## Determination of the biaxial strain in the (0001) plane that yields a prescribed mean nearest-neighbour distance in In2AsP (R3m)

At which biaxial strain in the (0001) plane does the mean nearest-neighbour distance of In2AsP (R3m) come to 2.643 Å, within 0.002 Å? This is determined below with PW91 in SIESTA. The settings considered here are restricted to -1.5, 0, +1.5 and +3 %.

At 0 %, a value of 2.621 Å is obtained.

It is known that stretching a crystal usually moves its atoms apart. With the current value too low, the calculation was therefore repeated at +3 %, which yielded 2.644 Å. The target is thus reached within the tolerance, and the search was completed after two runs.